Calculations with LDA in SIESTA search 17 crystals of space group Amm2 that contain antimony for a mean nearest-neighbour distance of 2.691 Å, within 0.050 Å. One candidate is calculated at a time. The mean atomic mass of each candidate is already known. It is listed below.

| candidate | mean atomic mass (u) |
|---|---|
| In5Ni3Sn3Sb | 102.3 |
| Nb2SbO7F | 39.9 |
| In7Au4Sb | 142.8 |
| AlIn3SbP3 | 73.3 |
| TaNbSbAsO10 | 45.0 |
| NbSb2AsO10 | 40.8 |
| MgSb2 | 89.3 |
| SnPbSbCl | 120.8 |
| AlGaIn2Sb3As | 95.8 |
| AlIn3SbAs2P | 84.3 |
| In5Au3Sn3Sb | 136.9 |
| In5Ag3Sn3Sb | 114.6 |
| In5Cu3Sn3Sb | 103.6 |
| Ga4SbP3 | 61.7 |
| AlIn3SbAs3 | 89.7 |
| Ga2In2SbP3 | 73.0 |
| SnPbSbH | 112.2 |

The search was guided by earlier results for crystals of space group Amm2 that contain antimony. In these, the mean nearest-neighbour distance is mostly larger where the mean atomic mass is higher. The search starts with Ga2In2SbP3. The result is 2.452 Å. The value is too low. The search moves to a higher mean atomic mass. AlIn3SbAs3, with 89.7 u, gives 2.561 Å. A linear estimate from the last two results gives a mean atomic mass of about 109.6 u. The closest remaining crystal is SnPbSbH, at 112.2 u. Its result is 2.676 Å. This crystal is therefore the one sought.